**Finding the biaxial strain in the (001) plane at which ZrHf2NbO8 (Pmm2) attains a target volume per atom**

To find the biaxial strain in the (001) plane that gives ZrHf2NbO8 (Pmm2) a volume per atom of 11.334 Å³ within 0.030 Å³, I ran a series of PBE calculations with VASP 6.6.1. Only a fixed set of settings could be run, namely -1.5, -0.75, 0, +0.75 and +1.5 %.

A first run at 0 % resulted in 11.182 Å³. It is known that stretching a crystal usually gives it more volume. Because the current value was too low, this pointed to +0.75 % as the next setting, and the run there gave 11.313 Å³. With this value inside the tolerance, I ended the search, having made two runs.